The aim is to find the biaxial strain in the (0001) plane at which the band gap of Bi2Te3 (R-3m) reaches 0.47 eV within 0.01 eV. Each run uses r2SCAN in GPAW. The structures were not relaxed with the method used here but with PBE+D3(BJ). Only the settings -0.5, 0, +0.5 and +1 % are available for calculation.

At +1 %, the first run yields 0.38 eV. A value that is too low at the end of the range leaves only one direction open. This was the case for the first run. The next run used +0.5 %. The calculation gave 0.41 eV. A linear estimate from the last two runs places the target near -0.50 %. The run at -0.5 %, the nearest available setting, gives 0.47 eV. The target is met within the tolerance. The search ends with this run.

Every run described above appears in the table below, listed in the order it was made.

| strain (%) | band gap (eV) |
|---|---|
| 1 | 0.38 |
| 0.5 | 0.41 |
| -0.5 | 0.47 |